Calculations at the PBE+D3(BJ) level with SIESTA were used to find the biaxial strain in the (001) plane for which the band gap of MgSnO2 (P2_1/m) equals 1.595 eV to within 0.005 eV. Runs can be performed only at the settings -1.5, -1, -0.5 and 0 %, and no intermediate values are accessible.

The first calculation, performed at 0 %, yielded 1.691 eV. The first run sat at the edge of the available settings and exceeded the target. The search therefore moved inward to −1 %, where the result was 1.629 eV. A linear estimate based on the last two results places the target near −1.55 %. The closest available setting is −1.5 %, at which 1.594 eV was obtained. With this value, the target is reproduced within the tolerance, and the search was terminated.